Calculations with PBEsol in VASP are used to determine the strain along [001] under uniaxial stress at which the maximum zone-centre phonon frequency without LO shift of Al4SbAsP2 (Pmm2) equals 402.10 cm⁻¹, within a tolerance of 0.40 cm⁻¹. Runs are available at -1.5, 0, +1.5 and +3 % and at no other settings.

The first run, at 0 %, gives 399.20 cm⁻¹. This is too low. Since a single run does not show in which direction to proceed, a second run is made at −1.5 %. It gives 401.88 cm⁻¹. With this value the target of 402.10 cm⁻¹ is met within the tolerance, and the search is finished.